A search through films that contain tin for a wanted value of surface energy

Problem: among 13 films that contain tin, find one with a surface energy within 0.040 J/m² of 0.336 J/m². Method: MACE-MPA-0, in MACE 0.3.16, calculating one candidate after another. Before the search, we gather the mean nearest-neighbour distance of each candidate from earlier calculations into a table.

| candidate | crystal structure | film | mean nearest-neighbour distance (Å) |
|---|---|---|---|
| CuPtSn2(010) | Pnnm | 3.6 Å | 2.6472 |
| CdSnSb2(11-20) | R3m | 4.7 Å | 2.8163 |
| CoSn2(101) | I4/mcm | 6.2 Å | 2.6229 |
| Ni3Sn4(001) | C2/m | 10.2 Å | 2.5815 |
| AgSnBi(10-11) | R-3m | 11.5 Å | 2.9162 |
| Ca2SnO4(010) | Pbam | 4.8 Å | 2.1285 |
| AuSn4(001) | Ccce | 12.9 Å | 2.8423 |
| Ni2CuSn(100) | Ama2 | 8.6 Å | 2.5562 |
| Sr2TiSnO6(100) | I4/m | 11.3 Å | 2.0660 |
| NiCu2Sn(001) | Cmcm | 8.7 Å | 2.5955 |
| SnGeSiC(11-20) | P3m1 | 7.4 Å | 2.0525 |
| Mn2FeSn(100) | Ama2 | 8.6 Å | 2.5862 |
| CdSnSe2(110) | P4/mmm | 8.7 Å | 2.8463 |

For films that contain tin, earlier results suggest that the surface energy tends to be lower when the mean nearest-neighbour distance is larger. We let this guide the search.

1. A calculation for CoSn2(101) comes first and yields 0.800 J/m².
2. This is too high, so we turn to a crystal with a larger mean nearest-neighbour distance: AgSnBi(10-11), with 2.9162 Å. It gives 0.339 J/m².

The result fits the target of 0.336 J/m², so this is the crystal we wanted. In all, the search took two runs.